Searching crystals that contain iron for a target net spin moment per atom

Here there are 10 crystals that contain iron, and the goal is the one whose net spin moment per atom comes to 2.0 μB, within 0.1 μB. Each candidate is calculated separately with LDA, using GPAW 26.7.0. The crystal structures were relaxed beforehand with r2SCAN, and these calculations start from those structures. Here is the density of states near the Fermi level for each candidate, taken from earlier calculations:

```
candidate                  DOS within 0.2 eV of the Fermi level (states/eV per atom)
Mn5FeGe2 (Amm2)                                                                 1.29
Fe3Pt (Cu3Au type)                                                              1.24
Ba2TaFeO6 (P4/mmm)                                                              0.25
FeNiPt2 (P3m1)                                                                  1.00
RbFeCl3 (P6_3/mmc)                                                              1.17
Mn5FeSn2 (Amm2)                                                                 1.12
FePd3 (Cu3Au type)                                                              1.02
Ba2NbFeO6 (P4/mmm)                                                              0.27
LaFeO3 (cubic perovskite)                                                       0.52
FeNi3 (Cu3Au type)                                                              0.78
```

For crystals that contain iron, earlier results show that the density of states near the Fermi level and the net spin moment per atom mostly rise together, with a higher density of states near the Fermi level going along with a larger net spin moment per atom, and that guides the search. Our first pick is FePd3. It comes out at 1.0 μB. We're below the target, so we pick Fe3Pt, whose density of states near the Fermi level of 1.24 states/eV per atom is higher. That gives 2.0 μB. So the search stops here, since this crystal is the one we were after, found after two runs.